Which of 13 crystals of two elements has a minimum direct gap of 3.872 eV, within 0.200 eV? The minimum direct gap is calculated with GAM in VASP, one candidate at a time. Earlier calculations give the following values of volume per atom for the candidates.

```
candidate,structure,volume per atom (Å³)
Y2O3,P-3m1,14.015
BeTe,zinc blende,23.604
Sc2S3,C2/m,21.872
SbO2,C2/c,13.488
Sc2Se3,C2/m,25.654
SnO2,I-42d,23.369
GeO2,I-42d,16.695
CO2,I-42d,7.710
Sc2O3,C2/m,12.494
WO3,P4/nmm,14.650
MgO2,Pa-3,9.759
SiO2,P3_221,13.028
YP5,P2_1/m,20.582
```

Earlier results for crystals of two elements show that those with a larger volume per atom mostly have a smaller minimum direct gap. This guides the choice of the next candidate. For YP5, the first candidate, the result is 1.101 eV. Below the target. Next is SiO2, with a volume per atom of 13.028 Å³, which is smaller. The calculation gives 6.073 eV. The linear estimate from the last two results is a volume per atom of about 16.372 Å³. The closest remaining candidate is GeO2 (16.695 Å³). It gives 3.904 eV. This crystal is the one that was looked for, so the search stops here.